Problem: which of 14 crystals of space group P3m1 that contain sulfur has a volume per atom of 23.36 Å³, within 0.40 Å³? I calculate the volume per atom with PET-OMAD-S in UPET, one candidate at a time. The table lists the mean atomic mass, which I already have for all candidates.

```
candidate,mean atomic mass (u)
MgCd5SeS5,69
Mg2SeS,40
BeCd3Se2S2,71
SnPbSeS,109
MgCu3Se2S2,55
Zn2Be2Te2SeS,64
Zn3Be3Se5S,54
Zn3CdSeS3,60
Cd8Te3Se4S,102
Hg2TeS,140
Hg2SeS,128
Cd2SeS,84
Zn4TeSe2S,72
InBiS,119
```

I choose using a trend from earlier results for crystals of space group P3m1 that contain sulfur: where the mean atomic mass is higher, the volume per atom is mostly larger as well. The first candidate is Cd2SeS. Its volume per atom is 26.40 Å³. The result is above the target. Next I try Zn3Be3Se5S, whose mean atomic mass is lower (54 u), and obtain 19.12 Å³. A linear estimate from the last two results gives a mean atomic mass of about 71 u. The closest remaining candidate is BeCd3Se2S2 (71 u), which yields 23.56 Å³. This is the crystal I was looking for, found after three runs.